### Biaxial strain in the (10-10) plane and the volume per atom of In2PN (P3m1)

Calculations with LDA in CP2K were used to find at which biaxial strain in the (10-10) plane the volume per atom of In2PN (P3m1) came to 20.11 Å³, within 0.02 Å³. No runs were possible at settings other than -0.8, 0, +0.8 and +1.6 %.

The first run, at 0 %, gave 19.78 Å³.
At this point the result was too low. It is known that stretching a crystal usually gives it more volume, so the search moved to +0.8 %. This gave 19.94 Å³.
The straight line through the two latest points met the target at about +1.65 %. At +1.6 %, the nearest available setting, the result was 20.10 Å³.
Since this lay within the tolerance, the search was complete.

The table below lists all runs described above, in the order in which they were made.

```
strain (%)  volume per atom (Å³)
0                          19.78
0.8                        19.94
1.6                        20.10
```